# Searching crystals of space group P4/mmm that contain cobalt for a target Debye temperature

Using MACE-MPA-0 in MACE, we calculate the Debye temperature of 15 crystals of space group P4/mmm that contain cobalt one at a time until we find one that reaches 524 K within 9 K. Each candidate's mean nearest-neighbour distance is already available from earlier calculations, and the table below sets these values out.

| candidate | mean nearest-neighbour distance (Å) |
|---|---|
| Sc2CoSn | 2.810 |
| AlCo6Cu | 2.497 |
| Al2Co6C | 2.140 |
| FeCoNi2 | 2.489 |
| GaFe3Co4 | 2.472 |
| Al2Co9Ge | 2.512 |
| Nb2CoRu | 2.709 |
| TaCo2Rh | 2.643 |
| Fe5Co4Pt | 2.490 |
| NbCo2Ru | 2.643 |
| NbAlCo2 | 2.527 |
| MnAl5Co2Ni2 | 2.486 |
| Co2RhW | 2.613 |
| TiCo2PdSi8 | 2.345 |
| NbAl5Co4 | 2.501 |

Among crystals of space group P4/mmm that contain cobalt, a larger mean nearest-neighbour distance has mostly gone together with a lower Debye temperature in earlier results. We use this trend to decide which candidate to try next.

We start with Al2Co9Ge, whose Debye temperature comes out as 389 K.

To raise the result, a candidate with a smaller mean nearest-neighbour distance is selected: TiCo2PdSi8 (2.345 Å), giving 444 K.

Since the value is too low, the search turns to a smaller mean nearest-neighbour distance, choosing Al2Co6C (2.140 Å). It gives 527 K.

That falls within the tolerance, so the search ends here with this crystal after three runs.